Among 12 films with (11-20) faces, the aim is one with a surface energy of 0.62 J/m², give or take 0.03 J/m². The surface energy is calculated with PBE+D3(BJ) in SIESTA 5.4.2 for one candidate after another.

Previous calculations supply the mean nearest-neighbour distance for all of the candidates, collected here.

```
candidate        crystal structure    film  mean nearest-neighbour distance (Å)
LuCuIN(11-20)                 P3m1   5.6 Å                               2.1297
HgCdTe2(11-20)                 R3m   6.9 Å                               2.8102
ZnHgSeS(11-20)                P3m1   8.3 Å                               2.4183
Ag2BrCl(11-20)                R-3m   7.9 Å                               2.7027
In2AsP(11-20)                  R3m   4.3 Å                               2.5638
SrCaF4(11-20)                 R-3m   5.9 Å                               2.3522
RbLaCl4(11-20)                R-3m   7.6 Å                               2.8764
AlGaSbAs(11-20)               P3m1   6.3 Å                               2.5277
MgCdSeS(11-20)                P3m1   4.2 Å                               2.4657
CdZnS2(11-20)                  R3m   6.0 Å                               2.3714
ZnCdO2(11-20)                  R3m  10.1 Å                               2.0044
CdSe(11-20)               wurtzite   6.4 Å                               2.6404
```

Previous results offer a hint for films with (11-20) faces: where the mean nearest-neighbour distance is larger, the surface energy is mostly lower. First up is MgCdSeS(11-20), with a result of 0.55 J/m². Since the value is below the target, CdZnS2(11-20) follows, its mean nearest-neighbour distance of 2.3714 Å being smaller. It returns 0.65 J/m². This crystal fits, and the search ends here.